**Finding the biaxial strain in the (110) plane that gives ZrO2 (I4_1/amd) the wanted minimum optical phonon frequency**

Using PBEsol in the unnamed plane-wave code, I search for the biaxial strain in the (110) plane at which the minimum optical phonon frequency of ZrO2 (I4_1/amd) equals 115.5 cm⁻¹, within 2.0 cm⁻¹. For this question, I am limited to -3, -2, -1 and 0 %.

At −2 % the calculation gives 102.7 cm⁻¹.

This falls short of the target. To learn which way the value moves, I need a second run, and at −1 % I get 114.7 cm⁻¹. This result, 114.7 cm⁻¹ at −1 %, is within the tolerance, so the search ends after two runs.